Crystals of space group Pnma screened for a target volume per atom

We look for a crystal with a volume per atom of 15.6 Å³, within 0.5 Å³, among 8 crystals of space group Pnma. Candidates are calculated one at a time with PET-OMat-S+D3(BJ), using UPET. The table below lists the mean atomic mass of each candidate, which is already known.

| candidate | mean atomic mass (u) |
|---|---|
| Li3NbO4 | 22 |
| Bi2Se3 | 131 |
| TaCuS3 | 68 |
| CeRhAs | 106 |
| BiSCl | 92 |
| SbBrO | 73 |
| CaSnO3 | 41 |
| TiPtSi | 90 |

The selection is guided by a trend seen in earlier results for crystals of space group Pnma: a higher mean atomic mass mostly comes with a larger volume per atom. The search begins with SbBrO. Its volume per atom is 21.0 Å³. That is too high. A candidate with a lower mean atomic mass is needed, so CaSnO3 (41 u) comes next and gives 12.6 Å³. Since the value is too low, the next choice is TaCuS3, with a higher mean atomic mass of 68 u. The result is 18.9 Å³. After three runs, the search ends without a match. The results so far, together with the rule that guided the search, place the wanted crystal at a mean atomic mass between 41 u and 68 u. None of the remaining candidates falls in that range. The closest result was that of CaSnO3, at 12.6 Å³.